# Locating a prescribed density among crystals of four elements

This section reports on a search among 12 crystals of four elements for one with a density of 6.2 g/cm³, with a tolerance of 0.2 g/cm³. Each candidate is calculated in turn with PBEsol in VASP. The table below gives the known mean atomic mass for every candidate.

| candidate | mean atomic mass (u) |
|---|---|
| HfCrSiC (R3m) | 67.6 |
| Na2BrClO6 (Cm) | 25.7 |
| Cd4SiGeO8 (P3m1) | 48.5 |
| Y2AlRuO6 (P4/mmm) | 40.2 |
| Y2Sc3AlN6 (C2/m) | 35.3 |
| ScVMnCo (P4mm) | 52.4 |
| SrAgSCl (P4/nmm) | 65.8 |
| AlInCdO4 (R3m) | 45.5 |
| YInPt2P (P4/nmm) | 125.0 |
| BaCaHf2O6 (Fm-3m) | 63.0 |
| ZrSnPb2O6 (P4/mmm) | 72.0 |
| ZrHf3Sn4S16 (P2/m) | 67.3 |

The choice among the candidates draws on earlier results for crystals of four elements, in which those with a higher mean atomic mass mostly also have a higher density.

The search started from HfCrSiC, for which the calculated density is 8.7 g/cm³.

Because the result is too high, a candidate with a lower mean atomic mass followed, namely Y2AlRuO6 with 40.2 u. The calculated value is 6.2 g/cm³.

As this agrees with the target of 6.2 g/cm³, the crystal in question is the one sought, found after two runs.